**Determination of the biaxial strain in the (0001) plane at which SiPbP2 (P3m1) attains a target strain normal to the plane**

For SiPbP2 (P3m1), the biaxial strain in the (0001) plane giving a strain normal to the plane of 0.37 %, with a tolerance of 0.04 %, was searched for. The calculations were carried out at the PBE+D3(BJ) level using VASP 6.6.1. For this search, computations are limited to the settings -1.6, -0.8, +0.8 and +1.6 %.

Initially, +1.6 % was used, and −0.44 % was obtained. So far the result is too low. It is known that a crystal that is stretched in a plane usually gets thinner across it. Accordingly, −0.8 % is chosen as the next setting, and 0.20 % is obtained. Drawing a straight line through the last two points yields about −1.44 % for the target. The next run was therefore performed at −1.6 %, giving 0.38 %. The tolerance is met, and the search is concluded with three runs in total.

A record of the runs, in the order in which they were made, is given below.

| strain (%) | normal strain (%) |
|---|---|
| 1.6 | −0.44 |
| −0.8 | 0.20 |
| −1.6 | 0.38 |